Among 14 crystals that contain tin, one is sought whose Debye temperature is 348 K, within 10 K. Each candidate is calculated in turn, using PET-OMAD-S in UPET 0.3.1.

The following table collects known values. It lists the mean nearest-neighbour distance of each candidate, as found in earlier calculations.

```
candidate           mean nearest-neighbour distance (Å)
Si10Ge5Sn (P1)                                     2.38
Si5Sn (P3m1)                                       2.39
Ba2SnO4 (I4/mmm)                                   2.22
Si4Ge5Sn (Cm)                                      2.42
Si4GeSnPbC5 (Cm)                                   2.00
SiGe7Sn4 (P3m1)                                    2.54
Mg2SiSnAs4 (I-4)                                   2.46
ZnCuAgSnTe4 (Ama2)                                 2.60
Sn6Te5Se (P2/m)                                    3.08
GeSn5N8 (F-43m)                                    2.05
Sr6SnO8 (Fm-3m)                                    2.34
Ge2SnN4 (Imma)                                     1.96
GeSn2TeSe3 (Cm)                                    2.78
Si5Ge6Sn (Pm)                                      2.41
```

For crystals that contain tin, a larger mean nearest-neighbour distance mostly goes with a lower Debye temperature. The search uses this as a guide. The first calculation is for GeSn5N8. Its Debye temperature is 544 K. The result is too high. The next candidate is Mg2SiSnAs4, with a larger mean nearest-neighbour distance of 2.46 Å. It gives 266 K. On a straight line through the last two points, the target lies at a mean nearest-neighbour distance of about 2.34 Å. Sr6SnO8, with 2.34 Å, is nearest among those left. Its result is 413 K. A straight line through the last two results puts the target at a mean nearest-neighbour distance of about 2.39 Å. Of the candidates left, Si5Sn comes nearest, at 2.39 Å. It gives 405 K. This lies above the target. A crystal with a larger mean nearest-neighbour distance is tried next: Si4Ge5Sn, at 2.42 Å. The result is 347 K. That matches the target. No further crystal needs to be checked.